**Crystals of two elements: matching a target mean nearest-neighbour distance**

Among 10 crystals of two elements, one with a mean nearest-neighbour distance of 2.38 Å is sought. The tolerance is 0.01 Å. Candidates are calculated one after the other with EAM in LAMMPS 22 Jul 2025. The table below gives the known mean atomic mass of each candidate.

| candidate | mean atomic mass (u) |
|---|---|
| Al5Ni (P2/m) | 32.27 |
| NiAu3 (C2/m) | 162.40 |
| Co2Pd (P-6m2) | 74.76 |
| NiCu3 (Fm-3m) | 62.33 |
| AgPt3 (Cu3Au type) | 173.28 |
| Co3Cu2 (P-3m1) | 60.78 |
| W4Mo (I4/mmm) | 166.26 |
| W2Mo (Cmmm) | 154.54 |
| Al3Pt (Pm-3n) | 69.01 |
| NiAg9 (P-6m2) | 102.95 |

The candidates are crystals of two elements. For such crystals of two elements, earlier results link a higher mean atomic mass with a larger mean nearest-neighbour distance in most cases. The choice relies on this link.

A first calculation for NiAg9 gives 2.81 Å. This lies above the target. The search moves to a lower mean atomic mass. The candidate is Co3Cu2 (60.78 u), and it gives 2.38 Å. It matches the target of 2.38 Å. The search stops after two runs.